The task was to identify which of 8 crystals of two elements has a minimum optical phonon frequency of 33.81 cm⁻¹ within 4.00 cm⁻¹. The minimum optical phonon frequency was computed successively for individual candidates with PET-MAD-S 1.6 in UPET. The volume per atom of each candidate, known from earlier calculations, is listed in the following table.

```
candidate	volume per atom (Å³)
BaBi2 (P6/mmm)	40.11
WP (WC type)	14.52
CuSn (P4/mmm)	18.38
Ge11Sn (P3m1)	24.06
ZnAl (R-3m)	15.18
CdBi2 (I4_122)	35.20
PdSe2 (Pa-3)	20.49
TeS2 (P4_32_12)	27.05
```

The choice of candidates was guided by earlier results for crystals of two elements, in which a larger volume per atom mostly goes with a lower minimum optical phonon frequency.

We began with CdBi2, for which the minimum optical phonon frequency is 23.13 cm⁻¹. As the result falls short of the target, we turned to a crystal with a smaller volume per atom, namely TeS2 (27.05 Å³), which yields 21.76 cm⁻¹. The value for TeS2 departs further from the target, against the expected trend, so the volume per atom evidently does not determine the outcome alone. With the value below the target, the search moved to PdSe2, a crystal with a smaller volume per atom (20.49 Å³), which gives 68.99 cm⁻¹. Fitting a straight line to the last two points, the target corresponds to a volume per atom near 25.38 Å³. Ge11Sn, at 24.06 Å³, is the nearest candidate left and yields 33.11 cm⁻¹. As this value matches the target within the tolerance, the search ends with this crystal, after four runs in total.